Tuning the mean nearest-neighbour distance of Cs2O (R-3m) by changing the biaxial strain in the (0001) plane

Our goal was a mean nearest-neighbour distance of 2.848 Å, within 0.001 Å, for Cs2O (R-3m). The question was which biaxial strain in the (0001) plane gave this, and we found out by calculation with revPBE+D3(BJ) in SIESTA. We could only run calculations at -2.25, -1.5, -0.75 and 0 %, so we limited the search to these settings.

Our first run was at 0 %. It gave 2.857 Å. We were too high at this stage. Since stretching a crystal usually moves its atoms apart, we moved to −0.75 %, on the side that should correct this. That run gave 2.848 Å. This was within the tolerance, so the search stopped here.